# Matching a wanted net spin moment per atom within crystals that contain gold

Target: net spin moment per atom of 1.17 μB ± 0.04 μB among 9 crystals that contain gold. Candidates are calculated one by one with PBE in PySCF 2.15.1. Structures were relaxed beforehand with PBEsol.

The candidates and their densities of states near the Fermi level, as found in earlier calculations, are as follows.

| candidate | structure | DOS within 0.2 eV of the Fermi level (states/eV per atom) |
|---|---|---|
| TmInAu2 | Heusler | 3.40 |
| DyAuGe | P6_3mc | 1.78 |
| NdAlAu | P6_3/mmc | 2.60 |
| NdAuSn | P6_3mc | 3.33 |
| GdAuSb2 | P4/nmm | 0.31 |
| NdAuPb | P6_3/mmc | 2.91 |
| NdAuPb | P6_3mc | 2.00 |
| ErNi4Au | F-43m | 2.54 |
| LaGdAu4 | F-43m | 0.86 |

In earlier results for crystals that contain gold, density of states near the Fermi level and net spin moment per atom mostly move in opposite directions: a higher density of states near the Fermi level goes with a smaller net spin moment per atom. The next candidate is chosen on that basis.

Run 1, GdAuSb2: 1.76 μB. To bring the value down, NdAuPb (P6_3mc) is chosen for its higher density of states near the Fermi level (2.00 states/eV per atom). Result: 1.17 μB. This crystal meets the target within the tolerance. The search stops here.